**Finding the biaxial strain in the (100) plane that gives Co2PdPtO4 (C2/m) a chosen density**

We want to find the biaxial strain in the (100) plane at which Co2PdPtO4 (C2/m) has a density of 10.21 g/cm³, within 0.04 g/cm³. To find it, we use calculations with PET-OMAD-S, carried out in UPET 0.3.1. Calculations are available only at the following settings: -3, -1.5, 0, +1.5 and +3 %.

At 0 %, the first calculation gives 9.97 g/cm³.

The value so far is too low. Since stretching a crystal usually lowers its density, the next setting should lie on the side this indicates, so we try −1.5 %. It gives 10.20 g/cm³.

This is within the tolerance of the target, so the search ends here.